## Search over biaxial strain in the (001) plane for the in-plane stress of ZnCdTeSe (Pmm2)

ZnCdTeSe (Pmm2), in-plane stress. Want 1.1 GPa, within 0.1 GPa. Will scan biaxial strain in the (001) plane. LDA calculations in GPAW. The available settings are -2, -1, +1 and +2 %. Nothing in between can be run.

First calculation at -1 % gives -0.6 GPa. The result is too low. From physics, more stretching needs more tensile stress. So the search goes to +2 %. It gives 1.1 GPa. That is within the tolerance. We stop here.